The minimum direct gap as a criterion for choosing among crystals that contain germanium

Among 16 crystals that contain germanium, one with a minimum direct gap of 1.0 eV, within 0.1 eV, is wanted. Calculations with rev-vdW-DF2 in VASP treat one candidate at a time. For each candidate, the mean nearest-neighbour distance is already known from previous calculations. The table below shows these values.

| candidate | structure | mean nearest-neighbour distance (Å) |
|---|---|---|
| AlGe2BiS5 | P3m1 | 2.6076 |
| ScGe2SbTe5 | P3m1 | 2.9319 |
| GeSnS4 | P-3m1 | 2.5154 |
| GeS | P3m1 | 2.4468 |
| MgGe3O4 | I4mm | 2.0185 |
| GeBi2Se4 | R3m | 2.8418 |
| YbGeBiCl | R3m | 2.7862 |
| GeSn3O4 | P2_1 | 2.0492 |
| Ge2Sn2TeS3 | Pm | 2.5850 |
| Ge4TeSeS2 | Pmm2 | 2.5042 |
| GeSnO2 | Pma2 | 1.9937 |
| GeSnS2 | P2_1/m | 2.5200 |
| YGeSb3Te7 | P3m1 | 3.0155 |
| Ge3SnI8 | P3m1 | 3.0655 |
| Ge8Te2Se5S | Pm | 2.5848 |
| Ge5Sn3TeSe7 | Pm | 2.6495 |

Among crystals that contain germanium, a larger mean nearest-neighbour distance has in earlier results mostly gone together with a smaller minimum direct gap. The search draws on this tendency. For ScGe2SbTe5, the first candidate, the calculation yields 0.4 eV. The value lies below the target. A smaller mean nearest-neighbour distance is called for, and AlGe2BiS5, at 2.6076 Å, gives 0.7 eV. Too low a result points to a crystal with a smaller mean nearest-neighbour distance. The choice is GeS, with 2.4468 Å. It yields 1.4 eV. The straight line through the previous two results points to a mean nearest-neighbour distance of about 2.5387 Å. The nearest candidate left is GeSnS2, whose mean nearest-neighbour distance is 2.5200 Å. The result is 1.0 eV. This meets the target of 1.0 eV within the tolerance. The crystal sought has been found after four runs.